Using VASP with HSE06, the band gap is calculated for candidates from 10 crystals that contain selenium, one at a time, until one reaches 3.3 eV within 0.1 eV. The geometries used here are not relaxed with the same method as the properties. They come from an earlier relaxation with r2SCAN. The search is guided by the mean atomic mass, which is already known for all candidates:

\begin{tabular}{lrr}
\hline
candidate & structure & mean atomic mass (u) \\
\hline
ZrZnCu2Se4 & I-42m & 75 \\
Zn3SeS2 & P3m1 & 57 \\
Hg8Te7Se & Pmm2 & 161 \\
Zn3HgSe4 & Cm & 89 \\
ZnCdSe2 & P3m1 & 84 \\
YAgSe2 & P2\_12\_12\_1 & 89 \\
Ca2SeS & P4/mmm & 48 \\
PbSe & P6\_3/mmc & 143 \\
Mg4Te3Se & P-4m2 & 70 \\
Ga2SeS2 & Imm2 & 57 \\
\hline
\end{tabular}

Earlier results for crystals that contain selenium show that those with a higher mean atomic mass mostly have a smaller band gap, and this guides the choice of candidates. A first calculation, for Ga2SeS2, returns 1.7 eV. This is too low, so a crystal with a lower mean atomic mass comes next: Ca2SeS, whose mean atomic mass is 48 u. It gives 3.2 eV. This is the crystal that was sought, and the search ends here.